Using PBEsol in VASP, I searched for the strain along [010] under uniaxial stress at which the volume per atom of TaNb3Co12 (Pmm2) equals 11.38 Å³, within a tolerance of 0.01 Å³. As it stands, we can compute results at -3.6, -2.4, -1.2 and 0 % and at no other settings.

The starting point was 0 %, where the result was 11.51 Å³. With the result too high, I relied on the fact that stretching a crystal usually gives it more volume. That points towards -2.4 %, which gave 11.38 Å³. With this result the target is met within the tolerance, after two runs.